Target: a minimum direct gap of 1.35 eV, with a tolerance of 0.10 eV, from a pool of 10 crystals that contain silicon. We calculate candidates one by one with PBE+rVV10L in VASP.

The table shows the formation energy of every candidate, taken from earlier calculations.

\begin{tabular}{lrr}
\hline
candidate & structure & formation energy (eV/atom) \\
\hline
VCoSi & half-Heusler & -0.555 \\
Si3GeO8 & C2/m & -2.455 \\
Si5Ge & P3m1 & 0.015 \\
TiSiO4 & F-43m & -2.916 \\
SiCO4 & F-43m & -1.688 \\
Si3Ge4Sn & P-43m & 0.069 \\
HfSi5N8 & I-4 & -1.064 \\
SiC & wurtzite & -0.273 \\
Si5GeN8 & I-4 & -0.917 \\
SiC & P3m1 & -0.276 \\
\hline
\end{tabular}

Among crystals that contain silicon, a higher formation energy has mostly gone with a smaller minimum direct gap in earlier results. That guides which candidate we try. For SiC (P3m1), the first candidate, the minimum direct gap is 2.82 eV. Too high, which points to a higher formation energy. Si3Ge4Sn, at 0.069 eV/atom, gives 0.16 eV. From the last two results, a straight line gives a formation energy of about -0.085 eV/atom. Closest among the rest is Si5Ge at 0.015 eV/atom, which gives 1.33 eV. The search stops with this crystal, since it is the one we were looking for.